For Mg2ZnO3 (P-3m1), the biaxial strain in the (11-20) plane is changed until the band gap is 3.08 eV, within 0.01 eV. All runs are done with optB88-vdW in SIESTA 5.4.2. Only the values -1, -0.5, 0, +0.5 and +1 % can be sampled in the calculations.

The first run, at 0 %, gives 3.05 eV.
Too low so far. To find the direction, a second run is made at -1 %, giving 3.14 eV.
A straight line through the last two runs reaches the target at about -0.33 %. The nearest available setting is -0.5 %, which gives 3.10 eV.
The search stops here with no result within the tolerance. The neighbouring settings -0.5 % and 0 % bracket the target of 3.08 eV. The closer one is -0.5 %, at 3.10 eV. A linear estimate between them puts the target at about -0.30 %.